# Finding the biaxial strain in its plane at which BiSbS3 (single layer) reached a chosen mean nearest-neighbour distance

For BiSbS3 (single layer), we looked for the biaxial strain in its plane at which the mean nearest-neighbour distance was 2.7847 Å, give or take 0.0030 Å. We ran PBE in SIESTA at one setting after another. We could only run calculations at 0, +1.5, +3 and +6 %, so we limited the search to these settings.

We began with a run at +6 %, which gave 2.8406 Å. At this point the value was too high. We knew that stretching a crystal usually moves its atoms apart, so we chose +3 % as the next setting, on the side that this pointed to. It gave 2.8124 Å. A straight line through the last two runs reached the target at about +0.1 %. The nearest setting available was 0 %, which gave 2.7847 Å. That was close enough, and the search ended here.